## Finding a target Young's modulus among crystals that contain arsenic

The goal here is to find, among 10 crystals that contain arsenic, one with a Young's modulus of 32.80 GPa, within 2.00 GPa. Candidates were calculated one after another with PET-OMAD-S in UPET.

Earlier calculations give the following values of mean nearest-neighbour distance for the candidates.

```
candidate           mean nearest-neighbour distance (Å)
GaAs (NiAs type)                                  2.668
Al2Ga2InAs3P2 (Pm)                                2.416
Cd2SiSnAs4 (Aem2)                                 2.449
In3BAs2P2 (Pmm2)                                  2.313
LiLaCdSbAs (Pmmm)                                 2.859
Zr4AsN3 (Pm-3m)                                   2.412
InPt2As (Pmn2_1)                                  2.570
In3AsP2 (Cmc2_1)                                  2.560
GaIn4SbAs4 (I-4m2)                                2.615
Al2GaBiAs2 (P3m1)                                 2.503
```

The choice is guided by earlier results for crystals that contain arsenic. In these, crystals with a larger mean nearest-neighbour distance mostly have a lower Young's modulus.

The first candidate is In3BAs2P2, whose Young's modulus comes out at 86.27 GPa. The result lies above the target. We therefore moved to a larger mean nearest-neighbour distance and tried Cd2SiSnAs4 (2.449 Å), which gives 63.81 GPa. A straight line through the last two results puts the target at a mean nearest-neighbour distance of about 2.637 Å. Of the crystals left, GaIn4SbAs4 comes nearest (2.615 Å), and it gives 62.51 GPa. That is too high, so a crystal with a larger mean nearest-neighbour distance comes next: GaAs, with a mean nearest-neighbour distance of 2.668 Å. It gives 32.79 GPa. This crystal is the one we were looking for, so the search stops here.